The target is a transverse speed of sound of 2.645 km/s, with a tolerance of 0.100 km/s, among 15 crystals that contain fluorine. Each candidate is calculated separately with SevenNet-l3i5 in SevenNet. Every candidate has a known mean atomic mass, shown in the following table.

\begin{tabular}{lrr}
\hline
candidate & structure & mean atomic mass (u) \\
\hline
KMgF3 & cubic perovskite & 24.08 \\
BaSrNF & R3m & 64.49 \\
RbKZn2F6 & P4/mmm & 36.93 \\
Cs4AgF5 & C2/m & 73.45 \\
BaPbF4 & R-3m & 70.09 \\
MgZn3F8 & Immm & 31.04 \\
BaHF & half-Heusler & 52.45 \\
Al2Cl3F3 & Fmmm & 27.16 \\
BaSrCl2F2 & Imma & 55.64 \\
SrHfO2F2 & R3m & 56.02 \\
Cs2HgPbF6 & P4/mmm & 78.76 \\
BaSr3Cl4F4 & I4mm & 51.50 \\
Cs2AuF4 & I4/mmm & 76.97 \\
RbBiF4 & R-3m & 61.74 \\
RbMg2BO3F2 & R32 & 25.65 \\
\hline
\end{tabular}

Among crystals that contain fluorine, a higher mean atomic mass has mostly gone with a lower transverse speed of sound in earlier results, so the next candidate is chosen accordingly. For Cs2HgPbF6, the first candidate, the result is 1.675 km/s. The last result lies below the target. Going to a lower mean atomic mass, the choice is SrHfO2F2 with 56.02 u, giving 2.667 km/s. That result is within the tolerance of the target, so this is the crystal the search was after.